This record follows a search for the share of S replaced by Se that brings the mean nearest-neighbour distance of Sb2S3 (single layer) to 2.55 Å, within 0.01 Å. All runs used MACE-MPA-0+D3(BJ) in MACE 0.3.16. Calculations are available only at the following settings: 0, 33.3, 50, 83.3 and 100 %.

At 50 %, the first run gives 2.59 Å. The result is above the target. A single run does not tell us the direction, so a second one follows at 83.3 %, giving 2.67 Å. The last two runs, joined by a straight line, point to about 33 %. The nearest available setting is 33.3 %. It gives 2.56 Å. This meets the target within the tolerance. In total the search took three runs.